At which biaxial strain in the (001) plane does the volume per atom of MgSn5O6 (P4mm) come to 17.479 Å³, within 0.040 Å³? This is found out here by a series of calculations with r2SCAN+D3(BJ), carried out in VASP 6.6.1. The choice of settings is limited, since a run can be set up only at -2, -1, 0, +1 and +2 %.

A value of 16.906 Å³ is found in the first run, which is made at -2 %. A value that is too low has been obtained. As stretching a crystal usually gives it more volume, the next run is made at -1 %. This run yields 17.102 Å³. A straight line through the last two runs reaches the target at about +0.9 %. The nearest setting available is +1 %, where 17.481 Å³ is obtained. The target is therefore met within the tolerance, and the search ends here after three runs.